Goal: find a crystal among 14 crystals that contain aluminium with an effective hole mass of 0.31 mₑ ± 0.02 mₑ. Each candidate gets its own PBEsol run in Quantum ESPRESSO. We already have the band gap for all candidates from earlier calculations:

```
candidate,band gap (eV)
Sc2AlGa3PN5 (P3),2.3
Al3B2As3P2 (Imm2),0.3
Al6AsP5 (P3m1),1.2
Al2BP3 (I-4m2),0.7
AlGa7N8 (Cm),2.1
Ga3AlAs4 (Pm),0.7
Al3AsP2 (I-4m2),1.4
Al2GaSb2P (Cm),0.7
ScAl2Ga2N5 (R3m),2.6
AlPb2SbO6 (P4/mmm),1.0
BaAlGaO3F2 (P-62c),4.1
Al3In2As2P3 (R3m),1.3
AlP (zinc blende),1.4
Al5GaN6 (P31m),3.7
```

Past results on crystals that contain aluminium point one way. A larger band gap usually comes with a larger effective hole mass, and that helps decide what to try.

Candidate 1 is Al5GaN6, with an effective hole mass of 0.63 mₑ. That's too high, so next is a crystal with a smaller band gap: ScAl2Ga2N5, at 2.6 eV. It gives 0.70 mₑ. Against the rule of thumb, ScAl2Ga2N5 moved away from the target. Band gap is a guide, not the whole story. Since the value is too high, we move to Al3AsP2, which has a smaller band gap (1.4 eV). The result is 0.30 mₑ. This result fits, so this crystal is the answer and the search ends.